## Which of the crystals of space group P-6m2 has the volume per atom I am after

Goal: among 13 crystals of space group P-6m2, one with a volume per atom of 11.816 Å³, within 0.400 Å³. I run r2SCAN in VASP on the candidates one after the other. Candidates with their mean atomic mass, known in advance:

```
candidate	mean atomic mass (u)
LiMgCo12P8	44.8
InAg9Sn2	110.3
HfRu5N6	64.0
TaNbCo6	78.4
La2Cu2SnPb	121.8
AlInGe4N2	57.5
NbCrN2	43.2
Zn2PF	45.2
Zr2SO	57.6
V4AsC2Cl	42.3
Cu2TeSe	83.4
RhRu3	101.5
Nb2VN3	46.5
```

Previous results for crystals of space group P-6m2 link a higher mean atomic mass with a larger volume per atom in most cases, and I choose the next candidate with that in mind. First run: Cu2TeSe, with a volume per atom of 18.752 Å³. Too high. I moved to V4AsC2Cl, whose mean atomic mass is lower (42.3 u), and got 12.082 Å³. That matches 11.816 Å³ within tolerance, so I have my crystal.